### Finding the strain along [0001] under uniaxial stress that gives KZnAs (P6_3/mmc) a chosen density

We ask at which strain along [0001] under uniaxial stress the density of KZnAs (P6_3/mmc) reaches 3.805 g/cm³, within 0.006 g/cm³, and answer with PET-OMAD-S calculations in UPET 0.3.1. The answer has to come from a fixed set of settings, because runs are possible only at 0, +1.2, +2.4 and +3.6 %.

At +2.4 %, our first run yields 3.768 g/cm³.

The last value is too low, and stretching a crystal usually lowers its density. So we step to +1.2 %, where the calculation returns 3.808 g/cm³.

The result matches 3.805 g/cm³ within the tolerance, which ends the search.